The maximum zone-centre phonon frequency without LO shift across crystals of space group I-4m2 and a match to the target

To find which of 9 crystals of space group I-4m2 has a maximum zone-centre phonon frequency without LO shift within 20 cm⁻¹ of 319 cm⁻¹, I calculated the candidates in turn with PET-MAD-S 1.6, using UPET.

For each candidate, the mean nearest-neighbour distance is known from calculations done before:

```
candidate    mean nearest-neighbour distance (Å)
W4BSe                                       2.39
Hg3Pb2Se5                                   2.77
GaSb2AsP2                                   2.54
GeSb2Te2Se2                                 2.90
AlCuAg2                                     2.76
W4BS                                        2.28
Al2InSb2As                                  2.62
W4BO                                        2.17
Al2GaSb2As                                  2.58
```

From what we already know about crystals of space group I-4m2, a lower maximum zone-centre phonon frequency without LO shift usually comes with a larger mean nearest-neighbour distance. That guided the next pick.

I began with GeSb2Te2Se2 and found a maximum zone-centre phonon frequency without LO shift of 135 cm⁻¹.

That was too low. I tried Al2InSb2As next, with a mean nearest-neighbour distance of 2.62 Å, which is smaller, and found 337 cm⁻¹.

So this is the crystal I was looking for, and I stopped after two runs.